For MgCd2SnO4 (Pmm2), the biaxial strain in the (001) plane is changed until the strain normal to the plane is 1.436 %, within 0.300 %. All runs are done with PBE in Quantum ESPRESSO 7.5. Only the values -1.6, -0.8, +0.8 and +1.6 % can be sampled in the calculations.

A first run at +0.8 % yields −1.308 %. The last value was too low. It is known that a crystal that is stretched in a plane usually gets thinner across it. This points to −1.6 % as the next setting. The run gave 2.549 %. A linear estimate from the last two runs puts the target near −0.91 %. The closest setting is −0.8 %. It gives 1.278 %. This result lies close enough to the target of 1.436 %. The search stops after three runs.